**AlGaO3 (R-3): minimum direct gap against biaxial strain in the (10-10) plane**

Question: at which biaxial strain in the (10-10) plane does the minimum direct gap of AlGaO3 (R-3) reach 3.393 eV, within 0.030 eV? We answer this with PBE calculations in VASP 6.6.1. Runs can be done at -2.4, -1.2, 0, +1.2 and +2.4 % and nowhere else. Any answer has to come from one of these settings.

Starting point: 0 %. This gives 3.886 eV. The result lies above the target. A second run at -2.4 % should show the direction. It gives 4.064 eV. We moved in the wrong direction. So we switch to the other side and try +1.2 %. The result is 3.671 eV. Drawing a straight line through the last two results gives about +3.7 %. The next run is at +2.4 %, the nearest option. The result is 3.412 eV. That is within the tolerance of the target. The search ends here.

Here is the full list of runs. The order is the order in which they were made.

| strain (%) | minimum direct gap (eV) |
|---|---|
| 0 | 3.886 |
| -2.4 | 4.064 |
| 1.2 | 3.671 |
| 2.4 | 3.412 |